Screening crystals that contain scandium for a given effective electron mass

The aim here is to find, among 14 crystals that contain scandium, one with an effective electron mass of 2.119 mₑ to within 0.070 mₑ. Each candidate is calculated in turn using PBE in CP2K 2026.2.

The minimum direct gap of every candidate is already known from earlier calculations. The table below collects these values.

| candidate | structure | minimum direct gap (eV) |
|---|---|---|
| Sr2ScTaO6 | P4/mmm | 1.555 |
| LaY2ScO6 | P3m1 | 3.870 |
| Sc2InBN4 | Cm | 0.724 |
| YScInN3 | P3m1 | 2.062 |
| Sc2Si2O7 | C2/m | 4.443 |
| LaScAl2O6 | P2_1/c | 3.645 |
| ScAl2N3 | Cm | 3.635 |
| ScNbPb2O6 | Fm-3m | 2.470 |
| Sc2GaN3 | Cm | 1.839 |
| KScTaBiO6 | P4mm | 2.100 |
| Sc2AlGaO6 | R3 | 4.482 |
| Sc2AlGaN4 | Pm | 2.663 |
| ScAl2Ga3As6 | P3m1 | 0.711 |
| YScAlN3 | P3m1 | 1.519 |

Among crystals that contain scandium, earlier results indicate that the minimum direct gap and the effective electron mass tend to rise together. This is used to guide the choice.

Starting with LaY2ScO6, the calculation gives 1.338 mₑ.

The value falls short, so we move to Sc2AlGaO6, with a larger minimum direct gap of 4.482 eV, and obtain 2.606 mₑ.

A straight line through the last two results puts the target at a minimum direct gap of about 4.247 eV. Of the remaining candidates, Sc2Si2O7 (4.443 eV) comes closest, and it gives 2.120 mₑ.

It therefore matches the target of 2.119 mₑ, and the search is complete.